Which of 8 crystals that contain rubidium has an effective electron mass of 0.103 mₑ (tolerance 0.010 mₑ)? Candidates are evaluated sequentially with r2SCAN in VASP 6.6.1. Earlier calculations give the minimum direct gap of each candidate:

| candidate | structure | minimum direct gap (eV) |
|---|---|---|
| RbGeBr3 | cubic perovskite | 0.568 |
| RbSn2As3O12 | R-3 | 3.373 |
| RbSnBr3 | cubic perovskite | 0.621 |
| Rb2LiSbI6 | Fm-3m | 2.443 |
| Rb4ZnAsP | R3m | 1.160 |
| RbMg2AsSe | I-4m2 | 1.096 |
| RbPbBr3 | cubic perovskite | 2.024 |
| Rb2SnBr6 | Fm-3m | 1.680 |

Earlier results for crystals that contain rubidium show that a larger minimum direct gap mostly accompanies a larger effective electron mass. This trend guides the choice of candidates. The search starts with RbSn2As3O12: 0.412 mₑ. This is above the target, so the next candidate has a smaller minimum direct gap: RbSnBr3, with a minimum direct gap of 0.621 eV. It gives 0.118 mₑ. The next candidate, RbGeBr3, has a smaller minimum direct gap of 0.568 eV, chosen because the last result was too high. Its result is 0.104 mₑ. This crystal meets the criterion. The search ends after three runs.